Target density: candidates from crystals of space group P4/mmm

This search goes through 9 crystals of space group P4/mmm one at a time, calculating the density with PBE in the unnamed code, until one reaches 5.19 g/cm³ within 0.10 g/cm³.

The mean atomic mass is available for all the candidates, as follows.

```
candidate  mean atomic mass (u)
Sn4SeS3                    81.2
ZnBrF5                     34.3
Na4TeC                     38.6
TiC2                       24.0
Mg5SiSb2                   49.1
MgCdSe                     71.9
Be3Cd2S                    47.3
Ca2TeSe                    71.7
TaBiO                     135.3
```

Among crystals of space group P4/mmm, a higher mean atomic mass has mostly gone with a higher density in earlier results. The search uses this as a guide.

1. The calculation for Be3Cd2S, the first candidate, gives 4.34 g/cm³.
2. As the result is below the target, the next candidate should have a higher mean atomic mass. Mg5SiSb2, at 49.1 u, comes out at 3.32 g/cm³.
3. Mg5SiSb2 went the wrong way, contrary to the rule of thumb. Clearly mean atomic mass does not settle the matter on its own, and we carry on. As the result is below the target, the next candidate should have a higher mean atomic mass. Ca2TeSe, at 71.7 u, comes out at 4.01 g/cm³.
4. The value falls short, so we pick Sn4SeS3, with a higher mean atomic mass of 81.2 u. Result: 5.24 g/cm³.

That matches the target of 5.19 g/cm³. Search closed after four runs.